Screening crystals that contain phosphorus by effective electron mass

Which of these 12 crystals that contain phosphorus has an effective electron mass of 0.098 mₑ, to within 0.010 mₑ? We find out by calculating candidates one after another with PBE in GPAW 26.7.0. Before these calculations, the structures were relaxed with a different method, PBEsol.

Here is the band gap of each candidate, taken from earlier calculations:

| candidate | band gap (eV) |
|---|---|
| AlGa2As2P (I-4m2) | 1.4 |
| AlIn2AsP2 (Imm2) | 1.1 |
| In3AsP2 (I-4m2) | 0.3 |
| InP (wurtzite) | 0.7 |
| LiAlPF (P6_3mc) | 1.7 |
| Ga3SbAsP (Cm) | 0.4 |
| Al2GaIn2As2P3 (Pm) | 0.7 |
| In4AsP3 (Amm2) | 0.4 |
| AlIn2AsP2 (I-4m2) | 0.9 |
| ZnSiP2 (I-42d) | 1.3 |
| LiPSe2 (Cc) | 0.6 |
| Al2Ga2SbAs2P (Cm) | 0.6 |

Among crystals that contain phosphorus, those with a larger band gap mostly have a larger effective electron mass as well, judging by earlier results. That shapes which candidate we try. Our first run is on LiAlPF, which gives 0.142 mₑ. That is too high, so we move to a crystal with a smaller band gap: AlGa2As2P, at 1.4 eV. It gives 0.088 mₑ. That matches the target of 0.098 mₑ, and the search ends with this crystal.